This search looks for the strain along [001] under uniaxial stress that brings the transverse strain of TiSiN2O (Cc) to -0.130 %. A deviation of up to 0.030 % is accepted. All runs use PBEsol in the unnamed plane-wave code. Runs were possible only at the settings -1, -0.5, +0.5 and +1 %.

Run one is at -1 %, with a result of 0.274 %.

The value obtained so far is too high. Since a crystal that is stretched in one direction usually shrinks across it, the search moves to +0.5 %. This run gives -0.146 %. The result falls within the tolerance. In total, the search took two runs.